How the shear strain between [001] and [100] can be chosen to give Sr2TaBiO6 (Amm2) a required minimum direct gap

We wish to determine the shear strain between [001] and [100] that brings the minimum direct gap of Sr2TaBiO6 (Amm2) to 1.687 eV, to within 0.005 eV. The calculations are made in Quantum ESPRESSO with PBE. The geometry of each crystal was fixed in advance by a relaxation with PBEsol. The available settings are limited to 0, +1.5, +3 and +4.5 %, and the answer must be sought among these.

A first calculation is made at 0 %. The result is 1.676 eV. With the first run at an end of the range and its result too low, the remaining candidates lie on one side. +3 % is run next and gives 1.735 eV. Since the results at 0 % and +3 % enclose the target, the next run is at +1.5 %, between the two. The result is 1.689 eV. This is within the tolerance of the target, so the search ends here after three runs.